For Mg2Cd2TeSe3 (Cm), the task is to find the biaxial strain in the (001) plane at which the mean nearest-neighbour distance comes to 2.6666 Å, give or take 0.0010 Å. The runs were done with PET-OMat-S in UPET 0.3.1. One thing to be aware of is that the setting cannot be varied freely. Runs are possible at -1.2, 0, +1.2 and +2.4 % and at no other values.

I started at 0 %, which gives 2.6496 Å. The current result is too low, and stretching a crystal usually moves its atoms apart. Putting those two together, the next setting to try was +1.2 %. It gave 2.6579 Å.

From the last two runs, a linear estimate gives about +2.5 %. Taking the nearest available setting, +2.4 %, the result is 2.6661 Å. This result is within the tolerance, which ends the search.